At which biaxial strain in the (001) plane does the in-plane stress of ZrHf2Ti3N6 (Cm) reach -9.2 GPa, within 0.9 GPa? We answer this with MACE-MPA-0 calculations in MACE. Runs can be carried out at -2, -1, +1 and +2 % but not in between or beyond these settings.

The first run, at -1 %, gives -4.5 GPa. It is well established that more stretching needs more tensile stress. With the current value too high, the sensible next choice is -2 %, and it yields -9.1 GPa. With the result inside the tolerance around the target of -9.2 GPa, the search is complete.